How to find the pressure that gives Ti2AlMoC2 (P6_3mc) a wanted lattice parameter c

At which pressure does the lattice parameter c of Ti2AlMoC2 (P6_3mc) reach 18.38 Å, within 0.01 Å? We answer this with calculations using PBE in Quantum ESPRESSO. Runs are available at 0, 2.5, 5 and 7.5 GPa and at no other settings.

The first run, at 0 GPa, gives 18.54 Å. A value that is too high can be corrected with some basic physics: pressure usually shortens the lattice parameters. So we move to 5 GPa. This gives 18.38 Å. This result is close enough to the target, so the search stops after two runs.